In this exercise we look for the pressure at which ZrHfSe2O2 (Pmm2) has a lattice parameter c of 7.458 Å, within 0.010 Å. The calculations are done with MACE-MPA-0 in MACE. We are restricted to the settings 0, 2, 4, 6 and 8 GPa, and no other runs can be performed.

Our first run is made at 0 GPa, and it gives 7.585 Å.

So far the value is too high. Since pressure usually shortens the lattice parameters, the next setting should lie on the side that corrects this, and we therefore try 4 GPa, which gives 7.458 Å.

Since this is close enough to the target of 7.458 Å, no further runs are needed.